Which strain along [0001] under uniaxial stress gives Ga2SbAs (R3m) the transverse strain we want?

The task is to find the strain along [0001] under uniaxial stress at which Ga2SbAs (R3m) has a transverse strain of 0.370 %, within 0.060 %. I use PBEsol in GPAW for the calculations. You can choose among -3, -1.5, +1.5 and +3 %, since these are the settings at which runs can be done.

Starting at +1.5 %, I obtain -0.298 %.

With the value too low, I look at what we know: a crystal that is stretched in one direction usually shrinks across it. This points me to -1.5 %, and that run gives 0.329 %.

This meets the target of 0.370 % within the tolerance, and the search stops.